**Maximum zone-centre phonon frequency without LO shift of ThGeO4 (I4_1/amd) as a function of strain along [100] under uniaxial stress**

We want the strain along [100] under uniaxial stress that brings the maximum zone-centre phonon frequency without LO shift of ThGeO4 (I4_1/amd) to 826.6 cm⁻¹. A deviation of up to 1.0 cm⁻¹ is accepted. The runs use PBEsol, in the unnamed code. Runs are only possible at -3, -2, -1 and 0 %.

To begin, we take 0 %. This yields 803.5 cm⁻¹.

Starting at an extreme setting gave a value that was too low. Only one direction is now open. The next run uses -1 % and returns 810.7 cm⁻¹.

A linear estimate from the last two points puts the target near -3.2 %. We run at -3 %, the closest setting on offer, and get 827.3 cm⁻¹.

This meets the target of 826.6 cm⁻¹. We stop here.